Which biaxial strain in the (001) plane gives CaO (rock salt) a lattice thermal conductivity at 300 K of 15.4 W/(m K)? A deviation of up to 0.7 W/(m K) is accepted. The lattice thermal conductivity at 300 K is calculated with PBEsol in VASP 6.6.1. Runs are possible only at 0, +1.2, +2.4 and +3.6 %.

The first setting tried is +3.6 %. It yields 12.8 W/(m K). The result is too low, and the first run sat at the edge of the range. So only one direction is left. Running +2.4 % gives 15.8 W/(m K). That is within the tolerance, so no further run is needed. Total: two runs. By interpolation, the exact target of 15.4 W/(m K) lies at about +2.56 %.